Determination of the biaxial strain in the (001) plane at which AlGaS3 (Cc) attains a specified effective hole mass

For AlGaS3 (Cc), runs with r2SCAN in VASP 6.6.1 were used to locate the biaxial strain in the (001) plane that gives an effective hole mass of 1.353 mₑ ± 0.006 mₑ. The search is restricted to the computed settings, namely -1.5, -0.75, 0, +0.75 and +1.5 %.

A first calculation at +1.5 % gives 1.483 mₑ. A value that is too high at the outermost setting leaves only one direction open. This was the outcome of the first run, and the search continued with 0 %, which gave 1.422 mₑ. From the last two points, a linear estimate puts the target at roughly −1.70 %. The nearest setting is −1.5 %, where the result is 1.356 mₑ. The result is close enough to 1.353 mₑ, so no further runs are needed. The search took three runs.